# Search among films with (11-20) faces for a target electron affinity

The electron affinity is calculated with HSE06 in VASP for one candidate at a time, until one of 12 films with (11-20) faces gives 2.999 eV within 0.050 eV. Structures relaxed beforehand with LDA were used.

The table below lists the band gap of every candidate, as obtained in earlier calculations.

| candidate | crystal structure | film | band gap (eV) |
|---|---|---|---|
| Mg4Se3S(11-20) | R3m | 10.3 Å | 3.9 |
| Sr2CaF6(11-20) | P-3m1 | 7.9 Å | 7.2 |
| Al3BAs4(11-20) | R3m | 9.6 Å | 1.2 |
| InN(11-20) | wurtzite | 7.0 Å | 1.3 |
| Cd2TeS(11-20) | P3m1 | 8.6 Å | 2.5 |
| AlInAsP(11-20) | R3m | 10.1 Å | 1.4 |
| Si(11-20) | P6_3/mmc | 7.6 Å, H-capped | 2.4 |
| B2SbAs(11-20) | R3m | 3.5 Å | 1.8 |
| Si2Ge2SnC(11-20) | P3m1 | 3.8 Å | 1.2 |
| Al2BiAs(11-20) | R3m | 8.4 Å | 1.2 |
| AlGaSbAs(11-20) | P3m1 | 8.3 Å | 1.6 |
| Ga3SbP2(11-20) | P3m1 | 4.0 Å | 2.3 |

Earlier results for films with (11-20) faces show that those with a larger band gap mostly have a smaller electron affinity. This is used to guide the choice of candidates.

The first candidate is AlGaSbAs(11-20), with an electron affinity of 3.762 eV. The result is too high. Cd2TeS(11-20), whose band gap is larger at 2.5 eV, follows and gives 3.577 eV. This is too high, so a crystal with a larger band gap is taken next: Mg4Se3S(11-20), with 3.9 eV. It gives 2.960 eV. This crystal is therefore the one that was sought, and the search ends.